### The density across crystals of three elements and the choice of a candidate

In this protocol the density of 9 crystals of three elements is calculated one crystal after the other with revPBE in the unnamed plane-wave code until one of them reaches 5.16 g/cm³ within 0.20 g/cm³. The candidates are listed below together with their mean atomic mass, which is known beforehand.

| candidate | mean atomic mass (u) |
|---|---|
| NbCrMo (P3m1) | 80.3 |
| Lu2Fe3Si5 (Ibam) | 65.8 |
| SrBe3O4 (P-62c) | 22.3 |
| Ge5SnN8 (Pm) | 42.4 |
| LaTiO3 (cubic perovskite) | 47.0 |
| TiGaO3 (cubic perovskite) | 33.1 |
| NbAl2Ir (I-4m2) | 84.8 |
| LiAlO2 (R-3m) | 16.5 |
| Si2Ge3Sn (Cc) | 65.5 |

The choice of candidate follows a trend seen in earlier results for crystals of three elements: where the mean atomic mass is higher, the density is mostly higher as well.

We begin with Lu2Fe3Si5, and the calculation gives 7.49 g/cm³. The result is above the target, so we continue with Ge5SnN8, a candidate with a lower mean atomic mass (42.4 u), and obtain 5.17 g/cm³. The crystal therefore matches the target within the tolerance and is the one the search was looking for.